### The minimum direct gap of crystals of space group R32 that contain oxygen: locating a match

The task: find, among 9 crystals of space group R32 that contain oxygen, a crystal whose minimum direct gap equals 4.832 eV to within 0.100 eV. TPSS calculations in VASP handle one candidate at a time. The structures come from a prior relaxation with PBEsol. The table below lists the known mean atomic mass of each candidate.

```
candidate,mean atomic mass (u)
LaYAl2O6,38
KLiBi2O6,56
ScAlO3,24
ScInO3,42
HfZnO3,58
ScBiO3,60
KLiTa2O6,50
ScGaO3,33
YScO3,36
```

To choose candidates, we use a trend from earlier results: among crystals of space group R32 that contain oxygen, a higher mean atomic mass mostly comes with a smaller minimum direct gap.

We start with KLiTa2O6, which gives 2.666 eV. The result falls short of the target. Next comes ScGaO3, whose mean atomic mass is lower at 33 u, and it yields 4.138 eV. A straight line through the last two results places the target at a mean atomic mass of about 25 u. Among the remaining candidates, ScAlO3 comes nearest, with 24 u, and gives 4.755 eV. That matches the target 4.832 eV within the tolerance, and the search stops at this crystal after three runs.